Target: a band gap of 2.684 eV, within 0.100 eV, among 11 crystals that contain sulfur. Each candidate is calculated in turn using PW91 in Elk 10.4.9. The geometries used were relaxed with PBE in advance.

Listed below is the mean atomic mass of each candidate, known beforehand.

| candidate | mean atomic mass (u) |
|---|---|
| LaS (rock salt) | 85.5 |
| ZnS (P6_3mc) | 48.7 |
| CdS (zinc blende) | 72.2 |
| GaCuS2 (R3m) | 49.3 |
| PbSnS2 (P4/mmm) | 97.5 |
| BeS (zinc blende) | 20.5 |
| Be4Se3S (P-43m) | 38.1 |
| ZnS (wurtzite) | 48.7 |
| HgS (wurtzite) | 116.3 |
| Mg3Se2S (I-4m2) | 43.8 |
| MgS (wurtzite) | 28.2 |

Earlier results for crystals that contain sulfur show that those with a higher mean atomic mass mostly have a smaller band gap, which guides the choice. Candidate one is LaS: 0.000 eV. Too low, so the search moves to a lower mean atomic mass and takes MgS, with 28.2 u. The result is 3.372 eV. The straight line through the two latest results meets the target at a mean atomic mass near 39.9 u. The next candidate, Be4Se3S (38.1 u), returns 2.616 eV. The search ends with this crystal, which meets the target after three runs.